One candidate at a time, calculations with r2SCAN in VASP determine the minimum direct gap until one of 11 crystals of space group Imm2 gives 1.05 eV within 0.05 eV.

For each candidate, the mean nearest-neighbour distance is already known from earlier calculations:

| candidate | mean nearest-neighbour distance (Å) |
|---|---|
| Al5AsP4 | 2.3765 |
| Zn2CdWO6 | 1.9384 |
| Al2In3Sb5 | 2.7326 |
| Al2Ga3As2P3 | 2.3884 |
| Zn2PbTe2Se | 2.6541 |
| Cd4HgTe3Se2 | 2.7568 |
| Hf2Al3C2N3 | 2.1129 |
| MgSc2PbO6 | 2.0471 |
| Li2GeSe3 | 2.3965 |
| AlGa2N3 | 1.9070 |
| Al2GaSbP2 | 2.4336 |

Among crystals of space group Imm2, a larger mean nearest-neighbour distance mostly goes with a smaller minimum direct gap, according to earlier results. The search uses this to choose candidates. Cd4HgTe3Se2 comes first and gives 0.54 eV. Too low. A candidate with a smaller mean nearest-neighbour distance follows, namely Al2GaSbP2 at 2.4336 Å, and yields 1.08 eV. This crystal meets the target of 1.05 eV, so no further candidate follows.